### Which strain along [0001] under uniaxial stress gives Mo2Te3Se (P3m1) the band gap we want

At what strain along [0001] under uniaxial stress does the band gap of Mo2Te3Se (P3m1) come to 0.71 eV (within 0.01 eV)? To find out, we ran r2SCAN calculations in GPAW. Before these calculations, all structures were relaxed with rVV10. Runs can only be done at the following settings: -2, -1, 0, +1 and +2 %.

Starting at +1 %, we get 0.66 eV.

The value is too low, but one run does not show the direction. We try +2 % next and get 0.71 eV. This falls inside the tolerance, so the search is finished.